So for ScAuSi (P-6m2), we're looking for the biaxial strain in the (0001) plane where the density comes out at 8.770 g/cm³, within 0.008 g/cm³. The runs are PBEsol, done in GPAW 26.7.0. The choices are -1.5, -1, -0.5 and 0 %. Those are the only settings we can run.

Start with -0.5 %. It comes out at 8.671 g/cm³. Right now we are too low. Here is the physics: stretching a crystal usually lowers its density. That points to -1 %. The result is 8.722 g/cm³. The straight line through the last two results reaches the target near -1.47 %. So next is -1.5 %, the closest we have. That gives 8.774 g/cm³. That is close enough to 8.770 g/cm³. The search is done after three runs.